# Pressure required for a target mean nearest-neighbour distance in Lu2ScAlO6 (I4/m)

For Lu2ScAlO6 (I4/m), the pressure giving a mean nearest-neighbour distance of 1.9557 Å, within 0.0010 Å, was sought. The runs used PBEsol in VASP. Runs were available for 0, 3, 6 and 9 GPa, and only for these.

The search began at 0 GPa, which gave 1.9640 Å. 6 GPa was run next and gave 1.9471 Å. It lay on the side indicated by physics, since pressure usually brings the atoms closer together and the value so far had been too high. A linear estimate from the last two runs put the target at about 2.9 GPa. The run was made at 3 GPa, the closest setting available, and gave 1.9553 Å. With this the target of 1.9557 Å was met within the tolerance, and the search stopped.